Out of 14 crystals of the NiAs type, which one comes to a volume per atom of 8.49 Å³, within 0.60 Å³? We check the candidates one after another with MACE-MPA-0 in MACE. Each candidate's mean atomic mass is known in advance, as the table shows:

| candidate | mean atomic mass (u) |
|---|---|
| NiB | 34.8 |
| TiAl | 37.4 |
| SrO | 51.8 |
| TiSe | 63.4 |
| NbS | 62.5 |
| PtB | 102.9 |
| LaS | 85.5 |
| VS | 41.5 |
| ZrC | 51.6 |
| PdTe | 117.0 |
| NiGe | 65.7 |
| LaI | 132.9 |
| MnBi | 132.0 |
| TaS | 106.5 |

Among crystals of the NiAs type, a higher mean atomic mass has mostly gone together with a larger volume per atom in earlier results. That helps decide which candidate to try.

We start with PtB, which comes out at 10.89 Å³.

The result is above the target, so we turn to a crystal with a lower mean atomic mass, namely NiGe (65.7 u), which gives 14.29 Å³.

Contrary to the rule of thumb, NiGe takes us further from the target. The mean atomic mass is clearly not the whole story, but the search continues. Since the result lies above the target, the next candidate should have a lower mean atomic mass. The choice is NiB (34.8 u), giving 8.38 Å³.

This crystal fits the target of 8.49 Å³, and the search ends here.